Selecting from crystals that contain niobium by effective hole mass

Task: among 10 crystals that contain niobium, find one whose effective hole mass is 1.281 mₑ, within 0.030 mₑ. Candidates are computed one after another. We use PBEsol in VASP. Earlier calculations give the minimum direct gap of each candidate. The table lists these values.

| candidate | structure | minimum direct gap (eV) |
|---|---|---|
| NbCu3S2O2 | Cmm2 | 1.57 |
| LaYNb2O8 | C2 | 3.72 |
| YNbO4 | P-4m2 | 2.10 |
| Ta2Nb4O15 | Cm | 2.77 |
| NbAlO4 | P2_1/c | 2.22 |
| Lu3NbO7 | Pnma | 2.84 |
| TaNbAl2O8 | Immm | 1.57 |
| NbAlPb2O6 | Amm2 | 1.33 |
| NbBO4 | I4_1/amd | 2.79 |
| NbInO4 | Cmmm | 2.03 |

The choice rests on earlier results for crystals that contain niobium. There, a larger minimum direct gap mostly comes with a larger effective hole mass.

1. The search begins with YNbO4. It gives 1.362 mₑ.
2. The result lies above the target. So we move to a smaller minimum direct gap. NbInO4, with 2.03 eV, gives 1.919 mₑ.
3. NbInO4 did not behave as expected. Its value moved away from the target. The minimum direct gap alone does not decide the result. We continue. The next candidate, NbAlPb2O6, has a smaller minimum direct gap of 1.33 eV and gives 0.457 mₑ.
4. The result lies below the target. So we move to a larger minimum direct gap. NbCu3S2O2, with 1.57 eV, gives 1.277 mₑ.

This matches the target of 1.281 mₑ. The crystal sought is found after four runs.